### Matching a chosen maximum zone-centre phonon frequency without LO shift within a set of crystals of four elements

We calculate the maximum zone-centre phonon frequency without LO shift of 10 crystals of four elements with PET-OMat-S+D3(BJ) in UPET, one candidate at a time, until one comes within 20 cm⁻¹ of 373 cm⁻¹. Each candidate's mean atomic mass is available from the outset and is listed below.

| candidate | mean atomic mass (u) |
|---|---|
| Sc3Al3InN7 (I4mm) | 30.6 |
| Cs2ZnSnBr6 (I4/m) | 92.9 |
| BiSb3Te4S2 (R3m) | 114.9 |
| GeSnSe3S (P3m1) | 76.7 |
| AlB2AsP2 (Imm2) | 30.9 |
| ScAlIn2N4 (R3m) | 44.7 |
| YAl2InN4 (P4/mmm) | 39.2 |
| Al2GaSbAs2 (P3m1) | 65.9 |
| ZnCu2GeSe4 (I-4) | 72.6 |
| AlIn3Sb3P (R3m) | 96.0 |

Earlier results for crystals of four elements show that those with a higher mean atomic mass mostly have a lower maximum zone-centre phonon frequency without LO shift. This guides which candidate to try next.

We start with YAl2InN4, which gives 758 cm⁻¹. We need to come down, so we try Cs2ZnSnBr6, whose mean atomic mass of 92.9 u is higher. The calculation gives 169 cm⁻¹. Drawing a straight line through the two latest results, we expect the target near a mean atomic mass of 74.3 u. The closest remaining candidate is ZnCu2GeSe4 (72.6 u), which gives 256 cm⁻¹. From the last two results, a linear estimate gives a mean atomic mass of about 45.3 u. ScAlIn2N4, at 44.7 u, is the closest remaining candidate, and the calculation gives 648 cm⁻¹. A linear estimate from the last two results points to a mean atomic mass of roughly 64.3 u. We take Al2GaSbAs2, at 65.9 u the nearest one left, and obtain 368 cm⁻¹. This crystal meets the target within the tolerance. The search took five runs in total.